**Finding the biaxial strain in the (0001) plane at which LiNbO3 (R3c) reaches a target mean nearest-neighbour distance**

This section determines which biaxial strain in the (0001) plane brings the mean nearest-neighbour distance of LiNbO3 (R3c) to 1.925 Å within 0.002 Å, using PBEsol in the unnamed plane-wave code. Calculations are available only at -2, -1, 0, +1 and +2 %.

At 0 %, the starting point, the value is 1.916 Å. It is known that stretching a crystal usually moves its atoms apart. Given a result that is too low, the search continued with +1 %, which gave 1.924 Å. This lies within the tolerance, and the search ends after two runs.